Screening crystals that contain arsenic by density

The question here is which of 14 crystals that contain arsenic has a density of 2.33 g/cm³, within 0.20 g/cm³. We calculate the density one candidate at a time, with SevenNet-l3i5 in SevenNet. Each candidate's mean atomic mass is available from the outset and is listed below.

```json
[
  {"candidate": "Al3InAs4", "structure": "P-43m", "mean atomic mass (u)": 62},
  {"candidate": "Al3GaIn2Sb3As3", "structure": "Cm", "mean atomic mass (u)": 81},
  {"candidate": "Ru2SiAs", "structure": "Heusler", "mean atomic mass (u)": 76},
  {"candidate": "AlGa4AsP4", "structure": "R3m", "mean atomic mass (u)": 50},
  {"candidate": "Al3Ga3SbAs5", "structure": "P3m1", "mean atomic mass (u)": 66},
  {"candidate": "Ga6InSb5As2", "structure": "R3m", "mean atomic mass (u)": 92},
  {"candidate": "Mg4AsCl5", "structure": "P-62m", "mean atomic mass (u)": 35},
  {"candidate": "B3AsP2", "structure": "Cmc2_1", "mean atomic mass (u)": 28},
  {"candidate": "Al5GaAs6", "structure": "Pmm2", "mean atomic mass (u)": 55},
  {"candidate": "Ni3As", "structure": "P6_3/mmc", "mean atomic mass (u)": 63},
  {"candidate": "K2Mg2SbAs", "structure": "Imma", "mean atomic mass (u)": 54},
  {"candidate": "AlGaIn2AsP3", "structure": "R3m", "mean atomic mass (u)": 62},
  {"candidate": "Sb5As3", "structure": "R3m", "mean atomic mass (u)": 104},
  {"candidate": "KZnAs", "structure": "P6_3/mmc", "mean atomic mass (u)": 60}
]
```

For crystals that contain arsenic, earlier calculations suggest that mean atomic mass and density tend to rise together. The choice of the next candidate follows this trend.

For K2Mg2SbAs, the first candidate, we get 2.94 g/cm³. We need to come down, so we try AlGa4AsP4, whose mean atomic mass of 50 u is lower. The calculation gives 3.93 g/cm³. This did not go as the rule of thumb suggested: AlGa4AsP4 took us further from the target, so there is more to it than the mean atomic mass. We need to come down, so we try Mg4AsCl5, whose mean atomic mass of 35 u is lower. The calculation gives 2.26 g/cm³. That matches 2.33 g/cm³ within the tolerance, so this crystal is the one, found after three runs.